**Finding the biaxial strain in the (0001) plane that gives WTeSe (P-3m1) a target mean nearest-neighbour distance**

This search asks at which biaxial strain in the (0001) plane the mean nearest-neighbour distance of WTeSe (P-3m1) reaches 2.6108 Å, within 0.0010 Å. rev-vdW-DF2 calculations in VASP answer it. Runs exist only at the following settings: -1, 0, +1 and +2 %.

Starting at 0 %, the calculation gives 2.6163 Å. Because the value is too high and stretching a crystal usually moves its atoms apart, the search chooses −1 % next. That run returns 2.6102 Å.

This lies within the tolerance, so the search stops. Interpolating the results, we estimate that exactly 2.6108 Å occurs at about −0.90 %.